The question was at which biaxial strain in the (11-20) plane the band gap of AlGaO3 (R3c) reached 3.93 eV, within 0.02 eV. We answered it with PBEsol calculations in VASP. Runs were possible only at -2, -1, 0, +1 and +2 %.

The search began at -2 %, which gave 4.05 eV. The first run sat at the edge of the available settings, and its value came out too high. That left one side to search. 0 % came next and gave 3.87 eV. We drew a straight line through the last two results. It hit the target near -0.7 %. We ran the closest setting, -1 %, and got 3.97 eV. The search ended without a match. -1 % and 0 % sat next to each other, and the target of 3.93 eV lay between their results. Both missed the tolerance. -1 % was closer and gave 3.97 eV. Straight-line interpolation placed the target near -0.6 %.